Using VASP with PBE, a series of runs is made to locate the biaxial strain in the (001) plane at which the volume per atom of BP (zinc blende) matches 11.899 Å³ to within 0.020 Å³. It should be borne in mind that the workflow permits runs at 0, +0.8, +1.6 and +2.4 % alone.

Run one is made at 0 % and gives 11.746 Å³.

The value so far is too low. Since stretching a crystal usually gives it more volume, the next setting lies on the side this indicates, and +1.6 % gives 12.041 Å³.

On a linear estimate from the two most recent runs, the target lies near +0.83 %. A run at +0.8 %, the nearest available setting, gives 11.894 Å³.

The result is within tolerance, which concludes the search.